The question was at which number of layers the band gap of SnSeS (P3m1) would reach 1.244 eV, within 0.030 eV, and we answered it with HSE06@PBE calculations in GPAW 26.7.0. The structures we used had already been relaxed with PBE+D3(BJ), a different method from the one used here. Only the settings 1, 2, 3 and 4 layers are admissible for the calculations.

To begin with we ran at 4 layers, and the result was 1.061 eV.
That first run, at the outermost setting, gave a value that was too low. Nothing lay past it, so we went the other way to 2 layers, and the result was 1.449 eV.
Since 2 layers and 4 layers bracketed the target, we ran at 3 layers, in between, and got 1.256 eV.
The run at 3 layers gave 1.256 eV, which met the target of 1.244 eV. In all we had made three runs.